Search over share of Sb replaced by P for a target lattice parameter b in GaAlSb2 (Cm)

Our aim was to locate the share of Sb replaced by P at which GaAlSb2 (Cm) has a lattice parameter b of 4.3365 Å, allowing a deviation of 0.0200 Å, and we did this through a series of LDA calculations in SIESTA. Only the settings 0, 25, 50, 75 and 100 % were available for runs, and no values between them have been computed.

A first run at 75 % yielded 3.9609 Å.

That was lower than wanted, but one run could not show which way to go, so we probed at 25 % as well and found 4.2039 Å.

The value moved toward the target but did not reach it, so we pushed on to 0 % and obtained 4.3229 Å.

Since this is within the tolerance, the search was complete.